Among 13 crystals that contain germanium, I searched for one with a volume per atom of 21.065 Å³, to within 0.700 Å³, calculating candidates one by one with SevenNet-l3i5 in SevenNet. Each candidate is listed with its mean atomic mass, known beforehand.

```
candidate,mean atomic mass (u)
Mg4GeSn (P4/mmm),48.1
GeF2 (Pnma),36.9
HfSiGeSnO8 (Imm2),43.8
Ge3As4 (P31c),73.9
ZnGeAs2 (Ama2),72.0
NiPtGe2 (Pmn2_1),99.8
Ni6Ge2P (P-62m),58.7
Si2GeN4 (Cc),26.4
SiGe3Pb2 (P3m1),110.1
Si6Ge5C (P1),45.3
TiPtGe (half-Heusler),105.2
VFeCoGe (F-43m),59.6
SrMgGe (half-Heusler),61.5
```

Among crystals that contain germanium, a higher mean atomic mass has mostly gone with a larger volume per atom in earlier results, so I let that guide which candidate to try.

1. My first calculation is for HfSiGeSnO8. The result is 10.719 Å³.
2. Too low, so I move to a higher mean atomic mass and pick Ge3As4 (73.9 u). The result is 25.273 Å³.
3. The last two results define a straight line that reaches the target at a mean atomic mass of about 65.2 u. Of the candidates not yet calculated, SrMgGe (61.5 u) is closest, and its result is 29.446 Å³.
4. The result for SrMgGe moved away from the target, against the rule of thumb, so the mean atomic mass is not all that counts. I continue the search. To bring the value down I go to a lower mean atomic mass: Si6Ge5C at 45.3 u gives 21.028 Å³.

That matches the target of 21.065 Å³, so the search ends here after four runs.